PBE+D3(BJ) calculations in Quantum ESPRESSO 7.5 locate the biaxial strain in the (0001) plane that gives Sn2TeSeS2 (P3m1) a mean nearest-neighbour distance of 2.6866 Å, within 0.0020 Å. We can run calculations only at -2, -1, 0, +1 and +2 %.

A first calculation at 0 % returns 2.7040 Å.

The current result is too high, and stretching a crystal usually moves its atoms apart. The search therefore tries -1 % next and obtains 2.6948 Å.

A linear estimate from the last two results points to roughly -1.9 %, so the next run goes to -2 %, the closest available setting, and returns 2.6861 Å.

This lies within the tolerance around the target of 2.6866 Å, so the search stops after three runs.